The goal is to find the share of S replaced by Se that brings the lattice parameter c of Zn7HgS8 (Pm) to 13.1468 Å, with a tolerance of 0.0300 Å. Each run is a SevenNet-l3i5 calculation in SevenNet. Keep in mind that runs exist for 0, 12.5, 50, 87.5 and 100 % only.

The calculation at 100 % comes out at 13.5035 Å. With 50 %, the next run gives 13.1393 Å. This is the only direction left, because the first run used the last setting at one end of the range and its value was too high. The result is within the tolerance, and the search is finished after two runs. By interpolation, the setting for exactly 13.1468 Å is about 51.0 %.